### A computational search of crystals of three elements for a specified mean nearest-neighbour distance

Which of 12 crystals of three elements has a mean nearest-neighbour distance of 2.036 Å, within 0.030 Å? We calculate the mean nearest-neighbour distance one candidate at a time with PBEsol in GPAW 26.7.0. The mean atomic mass of each candidate is already known and listed below.

```
candidate  structure  mean atomic mass (u)
Ti4Si3Ge        P2/m                    44
Al2PN           P3m1                    25
Ge5SnC6           Cm                    46
NaAuSe      P6_3/mmc                   100
ZrTiO4        P2_1/m                    34
Li2TiAl      Heusler                    22
HfTiO4        Pmn2_1                    48
VCrBi2         P-3m1                   130
RhPSe          P2_13                    71
W3MoSi8         P2/m                    73
Cu2PtRh         P4mm                   106
YZrPt4         F-43m                   160
```

Among crystals of three elements, previous calculations indicate that those with a higher mean atomic mass tend to have a larger mean nearest-neighbour distance. The search uses this trend.

The first candidate is Ti4Si3Ge, with a mean nearest-neighbour distance of 2.600 Å.

Since the value lies above the target, we choose Al2PN, a crystal with a lower mean atomic mass (25 u). It returns 2.029 Å.

The search concludes with this crystal, which matches the target.